Finding the pressure that gives LaYAl2O6 (I-42m) its target change in volume per atom

At which pressure does the change in volume per atom of LaYAl2O6 (I-42m) hit -2.86 %, within 0.30 %? We find out by running PBEsol calculations in VASP. The choice is restricted to the settings we can actually run, which are 4, 8, 12 and 16 GPa.

The first run, at 4 GPa, gives -1.86 %. Too high at the very first setting, which was already at the edge of the range. So the search can only continue on one side, and 12 GPa is the next stop. It returns -5.09 %. The straight line through the two most recent runs hits the target around 6.5 GPa. At 8 GPa, the nearest available setting, we get -3.54 %. No setting hits the target. The target of -2.86 % falls between the results for 4 GPa and 8 GPa, but neither lands within the tolerance. The closest is 8 GPa, at -3.54 %. A straight line between the two puts the target at roughly 6.4 GPa.